We look for the biaxial strain in the (001) plane that gives BaTiO3 (Amm2) a mean nearest-neighbour distance of 2.043 Å, within 0.001 Å. Each run is a PET-OMAD-S calculation in UPET. The available settings are -3, -2, -1 and 0 %. No other values can be used.

Run 1 is at 0 %. We get 2.061 Å. The value so far is too high. Since stretching a crystal usually moves its atoms apart, we move to -1 %. It gives 2.060 Å. The result moved toward the target but did not reach it. So we go on to -2 % and get 2.052 Å. A straight line through the last two runs reaches the target at about -3.1 %. The nearest available setting is -3 %. It gives 2.044 Å. The result is within the tolerance. The search is done.